This search targets a volume per atom of 13.362 Å³ (within 0.006 Å³) for Co3NiSiPb (P3m1) by varying the strain along [0001] under uniaxial stress. All runs use MACE-MPA-0 in MACE. I could only run calculations at -1.5, -1, -0.5 and 0 %, so the answer is restricted to these settings.

At 0 %, the first calculation yields 13.405 Å³. At this point my result was too high. It is known that stretching a crystal usually gives it more volume, so the next setting I chose was -0.5 %, and it yielded 13.377 Å³. Drawing a straight line through the two most recent results, I place the target at about -0.77 %. The calculation at -1 %, the closest setting available, yields 13.348 Å³. Neither -1 % nor -0.5 % reaches 13.362 Å³ within the tolerance, although these neighbouring settings enclose it. I therefore report -1 %, whose result of 13.348 Å³ is the closest. From a linear interpolation between the two results, the target would be met at about -0.76 %.

For completeness, I list every run in the sequence in which it was carried out.

```
strain (%)  volume per atom (Å³)
0                         13.405
-0.5                      13.377
-1                        13.348
```